Setting the volume per atom of Al2AsP (R3m) by adjusting the biaxial strain in the (0001) plane

The aim is to find the biaxial strain in the (0001) plane giving Al2AsP (R3m) a volume per atom of 22.89 Å³, accurate to 0.07 Å³. Each run is a GFN1-xTB calculation in tblite. We can run calculations at 0, +1.5, +3 and +4.5 % and at no other settings.

The search begins with a run at 0 %, giving 21.45 Å³. The current value is too low. It is known that stretching a crystal usually gives it more volume, so +3 % is the sensible next step. The run at +3 % gives 22.37 Å³. Drawing a straight line through the last two results puts the target at roughly +4.7 %. We therefore run at +4.5 %, the closest setting available, and get 22.85 Å³. That is close enough to the target of 22.89 Å³, and the search stops after three runs.